## Screening crystals that contain silicon for longitudinal speed of sound

Exercise: which of 11 crystals that contain silicon has a longitudinal speed of sound of 8.150 km/s, within 0.100 km/s? The longitudinal speed of sound is calculated one candidate at a time with PBEsol in the unnamed plane-wave code.

Each candidate's mean atomic mass, known in advance, is given below.

```
candidate        structure  mean atomic mass (u)
SnSiO4             P-42_1m                 35.13
NbNiSi        half-Heusler                 59.89
Fe8Si7Ge                R3                 44.75
RuWSi         half-Heusler                104.33
Mg4Si2GeSnN8            P1                 28.55
TaSiC2                R-3m                 58.26
TaNbSi                P3m1                100.65
Ta3SiC2           P6_3/mmc                 99.16
In2CdSiO6              R-3                 46.61
Si3GeO8               C2/m                 23.74
Ti4Pt4SiGe3          P-43m                101.48
```

Earlier results for crystals that contain silicon show that those with a higher mean atomic mass mostly have a lower longitudinal speed of sound. This guides the choice of the next candidate.

A first calculation, for Fe8Si7Ge, yields a longitudinal speed of sound of 7.867 km/s. The result is below target, so a lower mean atomic mass is called for. SnSiO4 has 35.13 u and comes out at 8.237 km/s. The search therefore ends with this crystal.